In this section I try to find which of 12 crystals of three elements has a band gap of 3.0 eV to within 0.3 eV, calculating the band gap of one candidate after another with G0W0@LDA in ABINIT 10.8.3. Before these calculations, the structures of the crystals had been relaxed with a different method, PBE. For each candidate, the mean atomic mass is already known, as shown in the table below.

```
candidate,mean atomic mass (u)
MgZnF4 (Cmmm),27.6
SiPbC2 (P-4m2),64.8
GaInP2 (P3m1),61.6
Ga3As2P (P3m1),65.0
Cs3BrCl2 (P-6m2),91.6
Na3I2Cl (P-3m1),59.7
GeSnO3 (Amm2),47.9
RbMgF3 (cubic perovskite),33.4
InBN2 (P3m1),38.4
Al2InAs3 (P3m1),65.6
YPS4 (I-4),41.4
ZnCdTe2 (P3m1),108.2
```

For crystals of three elements, earlier results indicate that a higher mean atomic mass usually goes together with a smaller band gap. This helped in deciding which candidate to try.

The first candidate is GeSnO3, whose band gap comes out as 2.4 eV.

As this is too low, a crystal with a lower mean atomic mass was needed, so YPS4 (mean atomic mass of 41.4 u) came next and gave 3.1 eV.

This meets the target of 3.0 eV within the tolerance, so the search ends with this crystal after two runs.